Which of 14 crystals of space group Cm has an effective hole mass of 0.72 mₑ, within 0.08 mₑ? We calculate the effective hole mass one candidate at a time with PBEsol in VASP 6.6.1. For each candidate, the minimum direct gap is already known from earlier calculations:

| candidate | minimum direct gap (eV) |
|---|---|
| Zn5Te3Se2 | 1.02 |
| LaSb3O8 | 2.28 |
| Al3GaIn2P6 | 1.45 |
| Sc2GaIn2N5 | 1.90 |
| Al3GaSb3As | 0.38 |
| ZrHfPb2Se6 | 1.36 |
| Cd2Bi2S4IBr | 1.73 |
| YAs3O8 | 1.88 |
| Cd2TeS | 0.72 |
| Mg3Pb3Se2S4 | 1.18 |
| AlGaIn3As3P2 | 0.40 |
| Ga6SbAsP4 | 0.74 |
| GaInB2N4 | 1.91 |
| InAlSb2 | 0.48 |

For crystals of space group Cm, earlier results suggest that the effective hole mass is mostly larger where the minimum direct gap is larger, and the search follows this trend. Starting with Al3GaSb3As, we obtain an effective hole mass of 0.13 mₑ. The value is too low, and Ga6SbAsP4, having a larger minimum direct gap of 0.74 eV, is therefore examined. It gives 0.15 mₑ. The result is below the target. Next is ZrHfPb2Se6, with a larger minimum direct gap of 1.36 eV, giving 0.43 mₑ. The last two results point, on a straight line, to a minimum direct gap of about 2.00 eV. The nearest remaining crystal is GaInB2N4, with 1.91 eV, giving 0.69 mₑ. The target is met by GaInB2N4, with 0.69 mₑ, after four runs.